## Biaxial strain in the (0001) plane as a control parameter for the volume per atom of Ga3InSe4 (P3m1)

This protocol describes a search for the biaxial strain in the (0001) plane at which the volume per atom of Ga3InSe4 (P3m1) equals 24.923 Å³ within 0.070 Å³. All runs use PBE+D3(BJ) in GPAW. Each run must use one of the settings -2, -1, 0, +1 and +2 %. Other settings are not available.

The first run, at 0 %, gives 25.595 Å³. Known from physics: stretching a crystal usually gives it more volume. With the current value too high, the search moves to -2 % and obtains 24.900 Å³. Since this value is within the tolerance, we stop here, after two runs.